Finding the pressure that gives Si (P6_3/mmc) a chosen elastic constant C33

For Si (P6_3/mmc), we look for the pressure at which the elastic constant C33 equals 210 GPa within 2 GPa. Each run uses PBEsol in Quantum ESPRESSO. We can run the calculation only at 0, 2, 4 and 8 GPa.

A first calculation at 4 GPa returns 234 GPa. We are above the target but cannot yet tell which way to move, so we calculate at 2 GPa as well. This gives 223 GPa. From a linear estimate through the last two points, the target lies at about −0.4 GPa. At 0 GPa, the closest available setting, the calculation gives 211 GPa. Here the result reaches the target of 210 GPa within the tolerance, and the search ends.